Screening crystals of four elements by maximum zone-centre phonon frequency without LO shift

We search 13 crystals of four elements for a maximum zone-centre phonon frequency without LO shift of 427 cm⁻¹, within 20 cm⁻¹. Each candidate is calculated in turn with PET-OMAD-S in UPET. For each candidate, the mean atomic mass is known in advance. The values are:

| candidate | structure | mean atomic mass (u) |
|---|---|---|
| K2TaAsO6 | Fm-3m | 43.0 |
| Na2PbPBr | Cmmm | 72.8 |
| KAu3IN | P3m1 | 128.5 |
| Nb3AlPtMo3 | R3 | 98.6 |
| Cd4TeSe2S | C2/m | 95.9 |
| CaSiBN | P4/nmm | 23.2 |
| AlCdPS | R3m | 50.6 |
| Al4Sb2AsP | Cm | 57.2 |
| Mg2Zn2Te3Se | R3m | 80.1 |
| TiMoCN | P3m1 | 42.5 |
| In2Cu2Se3S | C2 | 78.2 |
| In5SbAs2P2 | R3m | 90.8 |
| ScAgTeS | Pmm2 | 78.1 |

Among crystals of four elements, earlier results link a higher mean atomic mass to a lower maximum zone-centre phonon frequency without LO shift in most cases. We use this to choose.

1. In5SbAs2P2 is calculated first. The maximum zone-centre phonon frequency without LO shift is 313 cm⁻¹.
2. Too low. Next is Mg2Zn2Te3Se, whose mean atomic mass is lower at 80.1 u. The result is 300 cm⁻¹.
3. The result for Mg2Zn2Te3Se moved away from the target, against the rule of thumb. The mean atomic mass is not all that counts. The search continues. To bring the value up, a crystal with a lower mean atomic mass is chosen. This is Na2PbPBr (72.8 u), which gives 228 cm⁻¹.
4. For Na2PbPBr, the value moved the wrong way. The mean atomic mass is therefore not the only factor. The search goes on. To bring the value up, a crystal with a lower mean atomic mass is chosen. This is AlCdPS (50.6 u), which gives 420 cm⁻¹.

This crystal matches the target. No further candidates are needed.